The aim is a mean nearest-neighbour distance of 2.1285 Å for Sr2TiNbO6 (P4/mmm), within 0.0020 Å. The biaxial strain in the (110) plane required is searched for with PBEsol in GPAW. Calculations are available for -1.6, -0.8, 0, +0.8 and +1.6 % only.

The first calculation, at 0 %, results in 2.1398 Å. So far the value is too high. -0.8 % is tried next, since stretching a crystal usually moves its atoms apart. It gives 2.1283 Å. The target of 2.1285 Å is met within the tolerance, and the search is stopped. For exactly 2.1285 Å, interpolation between the runs suggests a setting of about -0.786 %.